**The minimum optical phonon frequency of BaF2 (fluorite) as a function of the strain along [001] under uniaxial stress**

At what strain along [001] under uniaxial stress does the minimum optical phonon frequency of BaF2 (fluorite) come to 186.6 cm⁻¹, within a tolerance of 0.4 cm⁻¹? This is settled by calculations at the PBEsol level in GPAW. Calculations are, however, available only at -2.4, -1.2, 0, +1.2 and +2.4 %, so the answer must be drawn from these settings alone.

At 0 %, the calculation yields 183.7 cm⁻¹. The value falls short of the target. Since one run alone does not reveal the direction of change, a further calculation is performed at -2.4 %, yielding 186.4 cm⁻¹. As this is within the tolerance of the target, the search is complete, having required two runs in all.